Here there are 16 crystals that contain gallium, and the goal is the one whose minimum direct gap comes to 1.50 eV, within 0.08 eV. Each candidate is calculated separately with PW91, using GPAW 26.7.0. All crystal structures had been relaxed with PBEsol before these calculations were run. Here is the mean atomic mass for each candidate, known before we start:

```
candidate          mean atomic mass (u)
AlGa2N3 (Imm2)                     34.7
AlGa4As5 (I-4)                     68.0
Ga5InN6 (P31m)                     45.6
Ga2InAs2P (I-4m2)                  72.5
AlGaInAs3 (Imm2)                   72.7
GaTlBi2O6 (P-6m2)                  78.8
Sc2GaInSe6 (R3)                    74.8
GaInCu2O4 (P-3m1)                  47.0
ScGaN2 (P3m1)                      35.7
AlGa7As8 (P3m1)                    69.7
GaInO3 (R3c)                       46.5
Ga3AsP2 (P3m1)                     57.7
Sc2AlGaO6 (R3)                     28.3
Al2GaP3 (I-4m2)                    36.1
AlGa2As3 (I-4m2)                   65.2
GaB2P3 (I-4m2)                     30.7
```

We lean on earlier results for crystals that contain gallium here, which show that those with a higher mean atomic mass mostly have a smaller minimum direct gap. First up is AlGa2As3, which gives 0.91 eV. We're below the target, so we pick GaInCu2O4, whose mean atomic mass of 47.0 u is lower. That gives 1.06 eV. The value is too low. The next choice is therefore Al2GaP3, which has a lower mean atomic mass of 36.1 u, and its result is 1.89 eV. Drawing a straight line through the last two points, the target should sit near a mean atomic mass of 41.2 u. The closest remaining candidate is Ga5InN6, at 45.6 u, which gives 1.50 eV. That settles it: this crystal is the one we were looking for.